### A target maximum zone-centre phonon frequency without LO shift among crystals of space group Cm that contain nitrogen

Which of 11 crystals of space group Cm that contain nitrogen has a maximum zone-centre phonon frequency without LO shift of 424 cm⁻¹, within 30 cm⁻¹? We calculate the maximum zone-centre phonon frequency without LO shift with GFN1-xTB in tblite 0.8.0, one candidate after another.

The following table shows the mean nearest-neighbour distance of each candidate, taken from earlier calculations.

\begin{tabular}{lr}
\hline
candidate & mean nearest-neighbour distance (Å) \\
\hline
Ti3VC2N2 & 2.036 \\
AlGa6As5N2 & 2.246 \\
Al6GaAs6N & 2.286 \\
YGa5N6 & 1.974 \\
Al4In4P7N & 2.353 \\
GaB5PN5 & 1.531 \\
In5As4N & 2.459 \\
B5P4N & 1.831 \\
HfTi5C3N3 & 2.071 \\
B6SbN5 & 1.612 \\
InB5As3N3 & 1.676 \\
\hline
\end{tabular}

Earlier results for crystals of space group Cm that contain nitrogen show that those with a larger mean nearest-neighbour distance mostly have a lower maximum zone-centre phonon frequency without LO shift. This guides the choice of candidates.

The search starts at GaB5PN5, whose maximum zone-centre phonon frequency without LO shift is 1327 cm⁻¹. To bring the result down, we take a crystal with a larger mean nearest-neighbour distance, namely Al4In4P7N at 2.353 Å. Its result is 443 cm⁻¹. The value lies within the tolerance, so this is the crystal in question and no further candidates need checking.